Tuning Si4SnC5 (I-4) to a chosen lattice parameter c by varying the pressure

We want to find the pressure that brings the lattice parameter c of Si4SnC5 (I-4) to 4.4969 Å, give or take 0.0040 Å, using PET-OMat-S in UPET. Runs can be done at 0, 3, 6 and 12 GPa, but not at any setting in between or beyond.

The search begins at 0 GPa, with a result of 4.5205 Å.

Physics helps here: pressure usually shortens the lattice parameters. As the current value is too high, we move to 6 GPa. The result is 4.4767 Å.

Drawing a straight line through the last two points puts the target near 3.2 GPa, so we run at 3 GPa, the closest setting available, and get 4.4978 Å.

That is close enough to the target of 4.4969 Å, so the search ends after three runs.